Which of 13 crystals that contain copper has a density of 10.81 g/cm³, within 0.40 g/cm³? The density is calculated for one candidate at a time, with SevenNet-l3i5 in SevenNet 0.13.0.

Candidates and their known mean atomic mass:

| candidate | mean atomic mass (u) |
|---|---|
| Cu3AuSn4 (P2/m) | 107.81 |
| Hf2Cu (cubic Laves) | 140.18 |
| Cu2Te (C2/c) | 84.90 |
| CuAu2 (P-3m1) | 152.50 |
| SrCu2As2 (Fmmm) | 72.91 |
| CdCuW2O8 (P2) | 55.97 |
| CuAg2Bi (Pmm2) | 122.07 |
| KCuAs (P6_3/mmc) | 59.19 |
| CoCu3 (Fm-3m) | 62.39 |
| CuPdPtSn (F-43m) | 120.94 |
| Cs2CuF4 (I4/mmm) | 57.91 |
| Zn5CuO6 (P-4m2) | 40.54 |
| CuAu3 (Cu3Au type) | 163.61 |

For crystals that contain copper, earlier results link mean atomic mass and density. A higher mean atomic mass mostly means a higher density. The next candidate is chosen on that basis.

The search starts with CdCuW2O8, which gives 7.49 g/cm³.

That is too low. Next comes a crystal with a higher mean atomic mass: Cu2Te, at 84.90 u. It gives 5.69 g/cm³.

Unexpected: Cu2Te ends up further from the target. The mean atomic mass is not the whole story. The search continues. Since the result is too low, a candidate with a higher mean atomic mass is chosen. Hf2Cu has a mean atomic mass of 140.18 u and gives 10.76 g/cm³.

The target was 10.81 g/cm³. This crystal meets it. No further candidates are needed.